Candidates from a set of 10 crystals that contain rubidium are calculated in turn, with PBEsol in VASP, until one has a basal-plane thermal expansion coefficient at 300 K within 0.80 ×10⁻⁶/K of 12.14 ×10⁻⁶/K.

The formation energy of each candidate is known from earlier calculations and is listed below.

| candidate | structure | formation energy (eV/atom) |
|---|---|---|
| RbLiSe | P4/nmm | −1.20 |
| RbScS2 | R-3m | −1.77 |
| RbLiS | P4/nmm | −1.23 |
| RbLuSe2 | R-3m | −1.68 |
| Rb2HgO2 | I4/mmm | −1.08 |
| Rb2HgSnTe4 | I-42m | −0.55 |
| RbLaS2 | R-3m | −1.91 |
| RbLuS2 | R-3m | −1.85 |
| RbYTe2 | R-3m | −1.39 |
| RbYS2 | R-3m | −1.91 |

For crystals that contain rubidium, earlier results indicate that the basal-plane thermal expansion coefficient at 300 K is mostly larger where the formation energy is higher. This serves as a guide. The calculation for RbLuSe2, the first candidate, yields 13.32 ×10⁻⁶/K. The value lies above the target. Next comes RbScS2, which has a lower formation energy, namely −1.77 eV/atom, and gives 13.53 ×10⁻⁶/K. RbScS2 does not follow the expected trend, since its result lies further from the target. The formation energy is not the only influence. The search is continued. Since the value is too high, the search moves to a lower formation energy. RbLuS2, with −1.85 eV/atom, gives 12.10 ×10⁻⁶/K. RbLuS2 gives 12.10 ×10⁻⁶/K and satisfies the requirement. In total, three runs were made.